Setting the mean nearest-neighbour distance of Ba2ZrPbO6 (P4/mmm) by strain along [001] under uniaxial stress

This memo records a search for the strain along [001] under uniaxial stress at which Ba2ZrPbO6 (P4/mmm) has a mean nearest-neighbour distance of 2.298 Å, within 0.001 Å, using PW91 in SIESTA 5.4.2. Calculations can be carried out for -3, -1.5, 0, +1.5 and +3 % only, and at no other setting.

Starting at +3 %, the calculation gives 2.313 Å. Status: too high. Because stretching a crystal usually moves its atoms apart, the search moves to +1.5 %, which yields 2.310 Å.

The last two runs, joined by a straight line, give an estimate of about -4.5 %. The next run is at -3 %, the nearest setting available, and gives 2.287 Å. A straight line through the last two runs reaches the target at about -0.8 %. The nearest available setting is -1.5 %, which gives 2.297 Å. 2.297 Å at -1.5 % is within tolerance. The search is complete.